# Adjustment of biaxial strain in the (001) plane to reach the required minimum direct gap of AgAuF4 (I4/mcm)

For AgAuF4 (I4/mcm), the biaxial strain in the (001) plane is varied until the minimum direct gap equals 0.649 eV within 0.004 eV. Each run is a vdW-DF-cx calculation in SIESTA. Runs are available only at the following settings: -2, -1, 0, +1 and +2 %.

The search starts at 0 %, which gives 0.690 eV. Since the result exceeds the target and a single point gives no direction, a probe at −2 % follows. It returns 0.647 eV. The result meets the target of 0.649 eV within tolerance. The search ends after two runs.